The aim is a volume per atom of 23.22 Å³ for Li2Te (antifluorite), within 0.01 Å³, and the strain along [001] under uniaxial stress needed for it is determined by calculation (rSCAN, GPAW 26.7.0). For this question, results can be obtained at 0, +0.75, +1.5 and +2.25 % only.

A first run was made at +0.75 %, giving 23.30 Å³. It is known that stretching a crystal usually gives it more volume. As the current value is too high, 0 % is chosen for the next run, and a value of 23.21 Å³ is obtained. As the target is reached within the tolerance, the search is stopped. Two runs were made in all. The setting that would give exactly 23.22 Å³ is estimated at about +0.083 % by interpolation between the runs.